### Picking a candidate from crystals of space group C2/m with a given minimum direct gap

We have 14 crystals of space group C2/m and want the one whose minimum direct gap is 4.3 eV, give or take 0.3 eV. Each candidate is calculated separately with GLLB-SC in GPAW. The crystal structures were relaxed beforehand with PBE, not with the method used for these values.

Here are the candidates with their mean atomic mass, which is known beforehand.

```
candidate,mean atomic mass (u)
In2Si2O7,36.2
Ti3Bi4O12,61.7
SiGe,50.4
Li2AlGaO4,21.8
Cs2PdI2F4,78.0
TiO2,26.6
Mg3Zn2O5,28.4
Y6ScGaN8,47.5
ZnSnO3,46.4
Ga2O3,37.5
Na3HF2,18.0
Pb5Te2Se3,152.8
ZrSi3O8,25.3
Y2Si2O7,31.5
```

A rule of thumb from earlier work on crystals of space group C2/m: where the mean atomic mass is higher, the minimum direct gap is mostly smaller. This guides the choice here.

Starting with Pb5Te2Se3, the result is 1.3 eV.

The result is below the target, so I moved to a crystal with a lower mean atomic mass, namely Cs2PdI2F4 (78.0 u). That gives 1.7 eV.

Too low. A lower mean atomic mass should help, so ZnSnO3 is next, with a mean atomic mass of 46.4 u, and it gives 2.6 eV.

That is too low, so the next candidate should have a lower mean atomic mass: ZrSi3O8, with 25.3 u. It gives 6.1 eV.

A linear estimate from the last two results suggests a mean atomic mass of about 36.2 u. Among those left, In2Si2O7 is closest with 36.2 u. Its result is 5.3 eV.

The result is above the target, so I moved to a crystal with a higher mean atomic mass, namely Ga2O3 (37.5 u). That gives 4.2 eV.

So this crystal is the one, found after six runs.